Out of 13 crystals of space group P-3m1, we want the one with a density of 2.33 g/cm³ within 0.20 g/cm³. The density comes from PBE+D3(BJ) calculations in VASP 6.6.1, done candidate by candidate. Each candidate's mean atomic mass is known in advance and given below.

```
candidate    mean atomic mass (u)
LiTa2S4                      71.0
MoSeS                        69.0
Sb2Te                       123.7
NbWS4                        67.5
Hf2Pt3Se8S2                 109.2
HfTeSe                      128.4
Hf5Se8S2                    105.9
TiS2                         37.3
PtSn2S6                      69.4
VSnSe4                       80.9
In2S3                        65.2
Al2B4PN5                     16.5
ReTeSe                      130.9
```

Earlier results for crystals of space group P-3m1 show that those with a higher mean atomic mass mostly have a higher density. We use this to guide the choice among the candidates.

We begin with Hf5Se8S2 and obtain 7.42 g/cm³. Too high. The next candidate is Al2B4PN5, with a lower mean atomic mass of 16.5 u, and it gives 2.45 g/cm³. The result lies within the tolerance, so this crystal is the one we wanted.